Ta3VO10 (Pm): the pressure that gives a band gap of 2.970 eV within 0.010 eV is sought. Each run uses GLLB-SC in GPAW 26.7.0. Structures were relaxed beforehand with r2SCAN. The available settings are 0, 5, 10, 15 and 20 GPa, and no others can be run.

At 15 GPa the result is 3.045 eV.

Result too high, direction unknown. At 10 GPa: 2.970 eV.

The target is met within tolerance after two runs. No further runs.